The biaxial strain in the (001) plane at which the in-plane stress of NbCr2Si6 (C222) reaches 6.26 GPa, within 0.70 GPa, is sought here by calculations with PET-MAD-S 1.6 in UPET. The settings considered here are restricted to -2, -1, +1 and +2 %.

The search is begun at +1 %, where 3.53 GPa is found. It is known that more stretching needs more tensile stress. With the current value too low, the calculation was therefore repeated at +2 %, which yielded 6.55 GPa. The target of 6.26 GPa is thus reached at +2 %, with 6.55 GPa. Exactly 6.26 GPa is estimated, by interpolation between the runs, to lie at about +1.90 %.